This search seeks the biaxial strain in the (111) plane at which the density of Li2O (antifluorite) equals 1.94 g/cm³ within 0.01 g/cm³, computed with rigid-ion Morse in LAMMPS. Calculations are available only at -1.2, 0, +1.2 and +2.4 %.

The first run, at 0 %, gives 2.01 g/cm³. The current value is too high, and stretching a crystal usually lowers its density. The search therefore moves to +1.2 %, with 1.98 g/cm³. The linear estimate is about +2.8 %. Its nearest available setting, +2.4 %, returns 1.95 g/cm³. This is within tolerance, and the search ends.